To find out which pressure brought the Young's modulus of Ta2C (CdI2 type) to 414.1 GPa (within 2.0 GPa), I did a series of calculations in VASP with PBEsol. Only the settings 0, 3, 6 and 9 GPa were available for runs, so I could not check anything in between.

I started at 0 GPa, which gave 379.7 GPa. The result from the first run, made at an end setting, was too low. Because no setting existed past that end, the search could only continue in one direction, and 3 GPa gave 391.5 GPa. A linear estimate from the previous two points gave about 8.7 GPa. I ran the nearest available setting, 9 GPa, which gave 414.2 GPa. That was within the tolerance of the target, so the search stopped there.